Screening crystals of two elements for a wanted density

Among 11 crystals of two elements, which one has a density of 9.420 g/cm³, within 0.200 g/cm³? We calculate the density one candidate at a time with PBE in SIESTA.

To guide the choice, this is the mean atomic mass of every candidate, already known:

| candidate | structure | mean atomic mass (u) |
|---|---|---|
| GeO2 | rutile | 35 |
| MnZn | CsCl type | 60 |
| Li2O | Pn-3m | 10 |
| TiAl2 | I4_1/amd | 34 |
| NiCu | CsCl type | 61 |
| Mo2C | Pbcn | 68 |
| LaCl3 | P6_3/m | 61 |
| CuMo3 | R-3m | 88 |
| NiAg | WC type | 83 |
| TiSi | R-3m | 38 |
| NiMo3 | Fm-3m | 87 |

We lean on earlier results for crystals of two elements here, which show that those with a higher mean atomic mass mostly also have a higher density.

The first calculation is for Mo2C, and the result is 8.989 g/cm³. The value is too low. The next choice is therefore NiAg, which has a higher mean atomic mass of 83 u, and its result is 9.514 g/cm³. That settles it: this crystal is the one we were looking for.